Finding the biaxial strain in the (0001) plane that sets the density of MgZnSn2O6 (R3)

The density of MgZnSn2O6 (R3) should come to 5.676 g/cm³, give or take 0.010 g/cm³. We vary the biaxial strain in the (0001) plane and compute the density with PBE+D3 in SIESTA. The search is limited to 0, +1.2, +2.4 and +3.6 %. Runs at other settings are not possible.

At 0 %, the first run gives 5.926 g/cm³. So far the result is too high. We know that stretching a crystal usually lowers its density. This points to +2.4 %, which gives 5.756 g/cm³. A straight line through the last two points gives about +3.5 %. The nearest available setting is +3.6 %. It yields 5.674 g/cm³. That matches 5.676 g/cm³ within the tolerance, and the search is done.